Our task concerns Se (P3_221). We look for the share of Se replaced by S at which its band gap is 1.613 eV, within 0.070 eV. The calculations use r2SCAN+rVV10 and run in VASP. All structures had been relaxed in advance. That relaxation used PBE+D3(BJ), a different method. Only the following settings can be chosen for a run: 0, 33.3, 44.4, 77.8 and 100 %.

We begin at 0 %. The first run gives 0.622 eV. A result that is too low at the outermost setting leaves only one direction open. The subsequent run therefore used 33.3 %, for which the value was 1.112 eV. From the last two runs, a linear estimate gives about 67 %. The nearest available setting is 77.8 %. It yields 1.629 eV. This is within the tolerance. So the search stops here.